## Picking out one of the crystals that contain hafnium by its density

Goal: find a crystal among 12 crystals that contain hafnium with a density of 7.60 g/cm³ ± 0.20 g/cm³. Each candidate gets its own LDA run in VASP.

Known mean atomic mass for all candidates:

| candidate | structure | mean atomic mass (u) |
|---|---|---|
| ScHfN2 | P4/mmm | 62.9 |
| HfGeO4 | I4_1/amd | 52.5 |
| HfSiC2 | R3m | 57.6 |
| HfSnTe2S2 | Pm | 102.8 |
| HfW2MoN2 | P4mm | 111.7 |
| LaHfN2 | R-3m | 86.4 |
| HfC | P3m1 | 95.3 |
| Hf2Al3Au | R-3m | 105.8 |
| HfTiO4 | Pmc2_1 | 48.4 |
| Hf2SnPbO6 | Amm2 | 77.9 |
| HfC | P6_3mc | 95.3 |
| BaSrHf2O6 | Imm2 | 67.8 |

Guide for the choice: in earlier results for crystals that contain hafnium, those with a higher mean atomic mass mostly also have a higher density. First candidate: LaHfN2. Its density comes out at 10.50 g/cm³. That's too high, so next is a crystal with a lower mean atomic mass: ScHfN2, at 62.9 u. It gives 9.53 g/cm³. The result is above the target, so the next candidate should have a lower mean atomic mass. HfTiO4 has 48.4 u and comes out at 4.50 g/cm³. The last two results, joined by a straight line, point to a mean atomic mass of about 57.3 u. Among the candidates left, HfSiC2 is nearest, with 57.6 u, and gives 7.52 g/cm³. So this crystal is the one, and no further candidates need checking.